The in-plane stress of AlGaIn2O6 (P-6m2) depends on the biaxial strain in the (11-20) plane, and PBEsol runs in ABINIT 10.8.3 are used to find where it reaches 3.861 GPa, within 0.600 GPa. The workflow accepts -2, -1, +1 and +2 % as settings and no others.

The search starts at +1 %, where the result is 2.853 GPa. The result is too low, and because more stretching needs more tensile stress, the search moves to +2 %. This run gives 5.706 GPa. Between +1 % and +2 % the result passes the target of 3.861 GPa, but both values stay outside the tolerance and no further setting is available. The best result is 2.853 GPa, at +1 %. A straight line through the two results reaches the target at about +1.4 %.